### Crystals that contain aluminium: picking a crystal by its shear modulus

Find one of 9 crystals that contain aluminium whose shear modulus is 27.37 GPa, within 4.00 GPa. You compute the candidates one after another using MACE-MPA-0 in MACE 0.3.16.

Previous calculations supply the formation energy of all candidates, listed below.

| candidate | structure | formation energy (eV/atom) |
|---|---|---|
| Mn3Al5CdCu3 | P4mm | −0.185 |
| TaNb2Al9 | Immm | −0.409 |
| AlGa2In3As4P2 | C222 | −0.310 |
| Zr2AlRu3 | P-3m1 | −0.687 |
| ScAlO3 | R-3 | −3.372 |
| AlCd2Pd | Pm | −0.273 |
| NdAlAu | P6_3/mmc | −0.705 |
| V4AlGaB4 | Cmmm | −0.617 |
| AlGa2Sb3 | Imm2 | −0.168 |

Past results for crystals that contain aluminium guide the search. In these crystals a higher formation energy mostly means a lower shear modulus. For Mn3Al5CdCu3, the first candidate, you obtain 34.12 GPa. The result lies above the target. You move to a higher formation energy and pick AlGa2Sb3 (−0.168 eV/atom), which yields 25.70 GPa. The value is close enough to 27.37 GPa, so this crystal is the answer.